## Finding the biaxial strain in the (100) plane at which MnFe2Ni3 (Pmmm) reaches a given density

We seek the biaxial strain in the (100) plane at which MnFe2Ni3 (Pmmm) has a density of 8.79 g/cm³, to within 0.02 g/cm³. The density is calculated with PBEsol using VASP 6.6.1. Consider only -1.5, -0.75, 0, +0.75 and +1.5 %, since runs at any other setting are not possible here.

At −1.5 %, the calculation yields 9.08 g/cm³. The value so far is too high. Since stretching a crystal usually lowers its density, the next setting is 0 %. It gives 8.88 g/cm³.

The line through the two most recent results meets the target at roughly +0.68 %. Rounded to an available setting, this is +0.75 %, giving 8.78 g/cm³. Since this agrees with the target 8.79 g/cm³ within the tolerance, the search stops here.

The runs described above are listed below in the order in which they were made.

| strain (%) | density (g/cm³) |
|---|---|
| −1.5 | 9.08 |
| 0 | 8.88 |
| 0.75 | 8.78 |